# How the minimum direct gap of RbPbI2Br (P4/mmm) depends on pressure: status of the search

This part concerns RbPbI2Br (P4/mmm). Using PBE+D3 calculations in CP2K, I search for the pressure at which its minimum direct gap is 0.665 eV, give or take 0.020 eV. Runs are possible only at 0, 1, 2 and 3 GPa, so the answer has to come from these settings.

I started at 1 GPa, which gives 0.967 eV. The value is above the target, and with a single point I cannot tell which way to move. I tried 2 GPa next and got 0.806 eV.

From a straight line through the two most recent points, the target should be near 2.9 GPa. Running at 3 GPa, the closest available setting, gives 0.656 eV. Since this is within the tolerance, no further runs were needed.